This section searches 9 point defects in crystals that contain zirconium for one with a defect formation energy of 4.7 eV, within 0.1 eV, calculating one candidate at a time with MACE-MPA-0 in MACE 0.3.16. Known values of outward shift of the neighbours, from earlier calculations, are collected in the table below for all candidates.

| candidate | crystal structure | defect | mean outward shift of neighbours (Å) |
|---|---|---|---|
| ZrHf2Sn3N8 | P1 | N vacancy (site 5 of 8), cell of 27 atoms | −0.21 |
| ZrTiPt2Si4 | Pm | Si vacancy (site 1 of 4), cell of 31 atoms | −0.04 |
| Zr2CS | P6_3/mmc | Zr vacancy, cell of 31 atoms | 0.09 |
| ZrTiN2 | P-6m2 | Zr vacancy, cell of 35 atoms | 0.06 |
| Zr6CN5 | P-3m1 | Zr vacancy (site 3 of 3), cell of 35 atoms | 0.09 |
| ZrTiO4 | I-4m2 | O vacancy (next to 2 Ti and 1 Zr), −1% biaxial strain in the (001) plane, cell of 29 atoms | 0.29 |
| ZrAl3 | I4/mmm | Al vacancy (site 2 of 2), cell of 35 atoms | −0.01 |
| LiYZrHf | P3m1 | Li-on-Zr antisite, cell of 36 atoms | −0.02 |
| Zr3N4 | I-43d | Zr vacancy, cell of 27 atoms | 0.44 |

Among point defects in crystals that contain zirconium, a larger outward shift of the neighbours has mostly gone with a higher defect formation energy in earlier results, and the search uses this as a guide. First comes the N vacancy in ZrHf2Sn3N8, whose defect formation energy comes out as 1.1 eV. For the O vacancy in ZrTiO4, chosen for its larger outward shift of the neighbours of 0.29 Å after a result that was too low, the calculation gives 4.7 eV. That is close enough to 4.7 eV, so the search stops after two runs.